Search over uniaxial strain along z for a target energy above the undeformed crystal in Ti (hcp)

For Ti (hcp), we searched for the uniaxial strain along z at which the energy above the undeformed crystal equals 4.2 meV/atom to within 0.5 meV/atom, using r2SCAN as implemented in the unnamed plane-wave code. Runs could be performed only at -3, -2.5, -2, -1.5, -1 and −0.5 %.

A first run at −2.5 % gives 6.9 meV/atom. Our value is too high. We know that the energy rises as the crystal is deformed further, so the next setting to try is −1.5 %, and it yields 2.4 meV/atom. Now the target is enclosed by the runs at −2.5 % and −1.5 %, and the next run is placed between them, at −2 %. It gives 4.4 meV/atom. At −2 %, the result of 4.4 meV/atom lies within the tolerance, and the search ends after three runs.